This page records a search among 11 crystals that contain indium for an elastic constant C44 of 13.9 GPa, with a tolerance of 3.0 GPa. Each candidate is calculated in turn with SevenNet-l3i5+D3(BJ) in SevenNet 0.13.0. The volume per atom of each candidate is already known from earlier calculations and is listed below.

| candidate | structure | volume per atom (Å³) |
|---|---|---|
| Y2AlGa3In2O12 | R3 | 11.6 |
| Ga3In2SbAs4 | R3m | 26.3 |
| Al2GaInO6 | R3 | 9.8 |
| AlIn3O6 | R3 | 11.7 |
| AlInO3 | R32 | 10.7 |
| Ga3InS4 | P3m1 | 22.7 |
| ScIn3O6 | R3 | 12.7 |
| In2TeSe | P6_3mc | 32.8 |
| AlInP2 | I-42d | 22.8 |
| ScInCdO4 | R3m | 14.0 |
| Na2InH4IO4 | P4/nmm | 14.2 |

In earlier work on crystals that contain indium, the elastic constant C44 has generally been lower where the volume per atom is larger, so we pick candidates with that in mind.

1. Starting with AlIn3O6, the result is 70.5 GPa.
2. Since the value is too high, a crystal with a larger volume per atom comes next. That is Ga3In2SbAs4, at 26.3 Å³, and it yields 19.3 GPa.
3. Too high, then, so we look for a larger volume per atom and pick In2TeSe (32.8 Å³). The result is 7.1 GPa.

We have stopped the search here. The closest value we found was 19.3 GPa, for Ga3In2SbAs4, whereas the results to date and the guiding rule put the volume per atom of the wanted crystal between 26.3 Å³ and 32.8 Å³. None of the candidates not yet tried lies within that window.